One by one, 11 crystals of four elements can be calculated with HSE06 in VASP 6.6.1. The question is which of them has a band gap of 1.78 eV, within 0.20 eV. These calculations start from structures that had already been relaxed with PBE. The mean atomic mass of every candidate is already known and listed below.

| candidate | structure | mean atomic mass (u) |
|---|---|---|
| GaInAsP | Pm | 73 |
| Zr2TiSnO8 | I-42m | 40 |
| ScAlAg2O4 | P-3m1 | 44 |
| ScAlCu2O4 | P-3m1 | 33 |
| RbNaTiF6 | F-43m | 30 |
| Al3GaAs2P2 | Pm | 45 |
| Cs2InAuBr6 | I4/mmm | 106 |
| Mg2ZnCdO4 | P3m1 | 36 |
| Sr2ScTaO6 | Pmm2 | 50 |
| Al3SbAsP | P3m1 | 51 |
| RbKCd2F6 | Fm-3m | 46 |

The search is guided by earlier results for crystals of four elements, in which a higher mean atomic mass usually came with a smaller band gap.

The first candidate is Mg2ZnCdO4, with a band gap of 2.37 eV.

The result lies above the target. We move to a crystal with a higher mean atomic mass, ScAlAg2O4 (44 u), and get 2.92 eV.

The value for ScAlAg2O4 moves the wrong way, showing that more than mean atomic mass matters. The search carries on. Since the result is too high, the search turns to Sr2ScTaO6, whose mean atomic mass is higher at 50 u. Its result is 2.81 eV.

A linear estimate from the last two results points to a mean atomic mass near 106 u. The closest remaining candidate is Cs2InAuBr6, with 106 u, and its result is 1.71 eV.

This time the value, 1.71 eV for Cs2InAuBr6, lies within tolerance, so the search stops after four runs.